We want the biaxial strain in the (100) plane at which AlGa2N3 (Cm) has a minimum direct gap of 2.312 eV. A deviation of up to 0.040 eV is acceptable. The calculations use PBEsol in VASP. Only the settings 0, +1.5, +3 and +4.5 % are open to us.

At 0 %, the first run yields 2.540 eV.

The first run used an extreme setting. Its value is too high. Only settings on one side remain. The next run uses +1.5 %. It gives 2.327 eV. That result is close enough to the target of 2.312 eV. The search stops here.